### Searching among crystals of three elements for a given minimum direct gap

Which of 10 crystals of three elements has a minimum direct gap of 3.47 eV, to within 0.30 eV? We calculate the minimum direct gap with G0W0@r2SCAN in VASP, one candidate at a time. The atomic positions and cell shapes come from an earlier relaxation with r2SCAN.

Each candidate's mean atomic mass is already available. The table below collects these values.

```
candidate  structure  mean atomic mass (u)
ZnGeO3           R-3                  37.2
MgCd2Se3        P3m1                  81.0
Hf3SnO8         Cmmm                  65.2
BaTiF6          R-3m                  37.4
LiInS2         I-42d                  46.5
Li2GeF6         P321                  22.3
YCuO2       P6_3/mmc                  46.1
ZnSiO3           R-3                  28.3
Cd2PbSe3        P3m1                 111.5
AlIn6Sb7          R3                 112.0
```

We let earlier results for crystals of three elements guide the choice. In those, a higher mean atomic mass mostly came with a smaller minimum direct gap. The search opens with AlIn6Sb7. Its minimum direct gap is 0.53 eV. Too low, then, and so the next candidate should have a lower mean atomic mass. We take MgCd2Se3 (81.0 u) and find 2.06 eV. A linear estimate from the last two results points to a mean atomic mass of about 52.4 u. Of those left, LiInS2 is nearest at 46.5 u. It gives 3.80 eV. This is too high, so we turn to a crystal with a higher mean atomic mass: Hf3SnO8, whose mean atomic mass is 65.2 u. It gives 3.67 eV. This crystal meets the requirement, which completes the search.